This section looks for the biaxial strain in the (0001) plane at which the Fermi velocity of AlAgTe2 (P-3m1) comes to 4.632 ×10⁵ m/s (to within 0.100 ×10⁵ m/s). The calculations use PBE in VASP. Only the settings -1.5, 0, +1.5 and +3 % are available for calculation.

We begin at 0 %, which gives 4.859 ×10⁵ m/s. That is too high, and one run does not show which way to go, so a second run is made at +1.5 %. It gives 4.293 ×10⁵ m/s. Since 0 % and +1.5 % are adjacent settings whose results lie on opposite sides of 4.632 ×10⁵ m/s, and neither is close enough, no setting satisfies the tolerance. The best available is 0 %, which gives 4.859 ×10⁵ m/s. Linear interpolation suggests the target would lie at about +0.6 %.